Finding the biaxial strain in the (111) plane that gives BP (zinc blende) a set band gap

The task: find the biaxial strain in the (111) plane that gives BP (zinc blende) a band gap of 2.561 eV, within 0.030 eV. We calculate with PBE0 in Quantum ESPRESSO 7.5. The crystal structures come from an earlier relaxation with PBEsol. Our data set gives results at -4.5, -3, -1.5 and 0 % only.

Run one uses 0 % and yields 2.679 eV.

The first run used a setting at one end of the range and gave a value that is too high. Only settings on one side remain. The next run therefore uses -3 %, which gives 2.382 eV.

A straight line through the last two runs reaches the target at about -1.2 %. The nearest available setting is -1.5 %. It gives 2.576 eV.

That is close enough to 2.561 eV, and we stop here after three runs.